At which strain along [001] under uniaxial stress does the volume per atom of CoNiSiGe (Pmm2) reach 11.880 Å³, to within 0.005 Å³? Calculations with PBEsol in Quantum ESPRESSO 7.5 can answer that. The search is confined to 0, +0.8, +1.6 and +2.4 %, as these are the only settings at which runs can be made.

The search opens at 0 %, with a result of 11.812 Å³.

The result so far is too low, and physics points the way: stretching a crystal usually gives it more volume. Moving accordingly to +1.6 % gives 11.880 Å³.

This lands close enough to the target of 11.880 Å³, and the search stops there.